We look for the biaxial strain in the (100) plane at which HfSe2 (P2_1/c) has a strain normal to the plane of 1.3 %, within 0.1 %, using r2SCAN calculations in the unnamed plane-wave code. Calculations are available only at the following settings: -2, -1, +1 and +2 %.

The search begins at +1 %, with a result of −0.6 %. The value so far is too low. Since a crystal that is stretched in a plane usually gets thinner across it, the next run moves to −2 %, which gives 1.3 %. The search is complete, since the result now meets the target of 1.3 % within the tolerance. It used two runs.